Problem: find the biaxial strain in the (100) plane for which the mean nearest-neighbour distance of GaInAsP (Pm) equals 2.398 Å within a tolerance of 0.001 Å. Calculations use LDA in VASP 6.6.1. Consider only -1.2, 0, +1.2 and +2.4 %, since runs at any other setting are not possible here.

The first run, at +1.2 %, gives 2.416 Å. With the value too high, the next setting is chosen on the side indicated by the fact that stretching a crystal usually moves its atoms apart. This is 0 %, and the result is 2.407 Å. A linear estimate based on the last two runs gives about -1.2 %. At -1.2 %, the nearest available setting, the result is 2.398 Å. This meets the target of 2.398 Å within the tolerance. The search ends after three runs.